**Finding a crystal with a set Fermi velocity among crystals of space group Cmmm**

Candidates: 11 crystals of space group Cmmm. Target Fermi velocity: 6.75 ×10⁵ m/s, within 0.20 ×10⁵ m/s. Method: LDA in SIESTA, one candidate at a time. Before these calculations, each structure was relaxed with PBE.

Below, each candidate appears with its known mean atomic mass.

\begin{tabular}{lr}
\hline
candidate & mean atomic mass (u) \\
\hline
Fe2NiPt & 91.37 \\
WMo & 139.90 \\
CoCu & 61.24 \\
CuIr & 127.88 \\
FeCo & 57.39 \\
CoNiCu2 & 61.18 \\
FeCoPd2 & 81.90 \\
CoCu2Pt & 95.28 \\
TaMo & 138.45 \\
TiMo & 71.91 \\
Co2NiPt & 92.91 \\
\hline
\end{tabular}

Earlier results cover crystals of space group Cmmm. In these, the Fermi velocity is mostly higher where the mean atomic mass is higher. The search uses this as a guide. The search starts with CuIr. The result is 4.10 ×10⁵ m/s. The result falls short of the target. So the search moves to a higher mean atomic mass, picking WMo (139.90 u). The result is 7.62 ×10⁵ m/s. Fitting a straight line to the last two points gives a mean atomic mass of about 136.93 u. TaMo, at 138.45 u, is the nearest match left. It yields 6.66 ×10⁵ m/s. This is the crystal sought. The search ends after three runs.